The target is a lattice parameter b of 3.0724 Å for TaNb4N5 (C2/m), with a tolerance of 0.0020 Å. We vary the pressure and compute each setting with optB88-vdW in SIESTA 5.4.2. The setup permits runs at 0, 5, 10 and 15 GPa. No intermediate or further settings enter the calculation.

At 0 GPa, the first calculation yields 3.0887 Å. So far the value is too high. We know that pressure usually shortens the lattice parameters. The next run therefore uses 5 GPa and returns 3.0731 Å. This lies within the tolerance, and the search ends after two runs.